**On the choice of biaxial strain in the (0001) plane that gives LuYO3 (P3m1) a desired band gap**

We ask what biaxial strain in the (0001) plane brings the band gap of LuYO3 (P3m1) to 3.93 eV, allowing a deviation of 0.01 eV. The answer is sought through calculations with LDA (VWN) in FLEUR. It should be said that the structures were not relaxed in these calculations but had been relaxed beforehand with PBE. The calculations, however, can be carried out only at the settings 0, +1.2, +2.4 and +3.6 %, and the answer must therefore be sought among these values.

At 0 %, the starting point, the result is 4.04 eV. The search began at an end of the available settings, where the result proved too high. With every remaining option on the opposite side, the natural next step was +1.2 %, and it produced 4.00 eV. A linear estimate from the last two results places the target at about +3.3 %, so the next run is made at +3.6 %, the closest setting available, and gives 3.89 eV. The last two runs, joined by a straight line, suggest that the target is reached at about +2.7 %. We therefore take +2.4 %, the nearest setting, and obtain 3.96 eV. Although the results for +2.4 % and +3.6 %, which are neighbours among the available settings, bracket 3.93 eV, neither falls within the tolerance, and the search closes without success. The closer result belongs to +2.4 %, at 3.96 eV, and a linear interpolation places the target at roughly +2.9 %.

All of these calculations are gathered in the table that follows, in the order in which they were performed.

| strain (%) | band gap (eV) |
|---|---|
| 0 | 4.04 |
| 1.2 | 4.00 |
| 3.6 | 3.89 |
| 2.4 | 3.96 |